The aim is to identify the biaxial strain in the (001) plane for which AlGa3In4PN7 (Pm) exhibits a volume per atom of 14.2 Å³ within 0.1 Å³. The calculations employ PET-MAD-S 1.6 as implemented in UPET 0.3.1. The available runs are restricted to settings of 0, +1.5, +3 and +4.5 %.

At +1.5 %, the first result is 14.4 Å³.

The current value is too high. As stretching a crystal usually gives it more volume, the appropriate next setting is 0 %, for which the calculation returned 14.2 Å³. The value thus meets the target of 14.2 Å³ within the stated tolerance, and the search ends here after two runs.